Matching a required minimum direct gap within a set of crystals of three elements

Among 10 crystals of three elements, a crystal with a minimum direct gap of 1.03 eV, within 0.07 eV, was sought. Candidates were calculated one after another using LDA in CP2K. Before these calculations, the structures had been relaxed with PBEsol. Values of mean atomic mass, available in advance for all candidates, are listed here.

```json
[
  {"candidate": "Sc3Ga2N5", "structure": "R-3m", "mean atomic mass (u)": 34},
  {"candidate": "MgCd2Se3", "structure": "I-4m2", "mean atomic mass (u)": 81},
  {"candidate": "Sc2InN3", "structure": "C2/m", "mean atomic mass (u)": 41},
  {"candidate": "Ga2InN3", "structure": "Cmc2_1", "mean atomic mass (u)": 49},
  {"candidate": "MgPbO3", "structure": "R3c", "mean atomic mass (u)": 56},
  {"candidate": "AlGa2As3", "structure": "P3m1", "mean atomic mass (u)": 65},
  {"candidate": "TiGe2O6", "structure": "C2", "mean atomic mass (u)": 32},
  {"candidate": "BiVO4", "structure": "I4_1/a", "mean atomic mass (u)": 54},
  {"candidate": "Ga3InO6", "structure": "Cm", "mean atomic mass (u)": 42},
  {"candidate": "ZnSiN2", "structure": "R-3m", "mean atomic mass (u)": 30}
]
```

The choice was guided by earlier results for crystals of three elements: in most of them, a higher mean atomic mass came with a smaller minimum direct gap.

The first candidate was Sc2InN3, with a minimum direct gap of 1.22 eV. To bring the value down toward the target, Ga3InO6 was taken next for its higher mean atomic mass of 42 u. The result was 1.77 eV. Against the rule of thumb, the value for Ga3InO6 lay further from the target, so mean atomic mass was not all that counted. More candidates followed. Being too high, the value called for a crystal with a higher mean atomic mass. BiVO4, at 54 u, was chosen and gave 2.08 eV. The result for BiVO4 moved away from the target, against the rule of thumb, so mean atomic mass was not all that counted. The search continued. Being too high, the value called for a crystal with a higher mean atomic mass. AlGa2As3, at 65 u, was chosen and gave 0.53 eV. A straight line through the last two results put the target at a mean atomic mass of about 61 u. Of the remaining candidates, MgPbO3 came nearest, with 56 u, and it gave 1.07 eV. Its result lay close enough to the target of 1.03 eV, so this was the crystal that was looked for.